It was to be determined at which pressure the lattice parameter c of WMoO6 (P4mm) comes to 3.94 Å within 0.01 Å. Calculations were performed with GPAW 26.7.0 at the PBEsol level. For this search, computations are limited to the settings 0, 3, 6 and 9 GPa.

At 0 GPa, a value of 3.99 Å was obtained in the first run.

So far the result is too high. It is known that pressure usually shortens the lattice parameters. Accordingly, 6 GPa is chosen as the next setting, and 3.90 Å is obtained.

Drawing a straight line through the last two points yields about 3.3 GPa for the target. The next run was therefore performed at 3 GPa, giving 3.94 Å.

The target of 3.94 Å is thus met within the tolerance, and the search is ended after three runs.

In the table below, each run described above is given in the order of execution.

| pressure (GPa) | c (Å) |
|---|---|
| 0 | 3.99 |
| 6 | 3.90 |
| 3 | 3.94 |